For Ru4Si3Ge (R3), we seek the biaxial strain in the (0001) plane at which the volume per atom comes to 12.843 Å³ within 0.040 Å³, using PBEsol calculations in the unnamed code. Calculations are available only at -2, -1, 0, +1 and +2 %, so the answer must be chosen from these settings.

The search begins at +1 % with a value of 13.372 Å³. The value so far is too high. Since stretching a crystal usually gives it more volume, the next run uses 0 %, which gives 13.192 Å³. A straight line through the last two runs reaches the target near -1.9 %. The nearest available setting, -2 %, gives 12.852 Å³. With this result inside the tolerance, the search stops.